This section asks which biaxial strain in the (0001) plane gives Si5SnC6 (R3) an in-plane stress of -9.1 GPa, within 0.9 GPa. Each run is a PBEsol calculation in VASP 6.6.1. The choice is restricted to the settings -1.6, -0.8, +0.8 and +1.6 %, since runs are possible at these values only.

A first calculation at +1.6 % yields 8.1 GPa. It is well established that more stretching needs more tensile stress. With the current value too high, the sensible next choice is +0.8 %, and it yields 4.2 GPa. A linear estimate through the two most recent results points to about -1.93 %. At -1.6 %, the nearest setting available, we get -9.2 GPa. The result falls within the tolerance, which completes the search in three runs.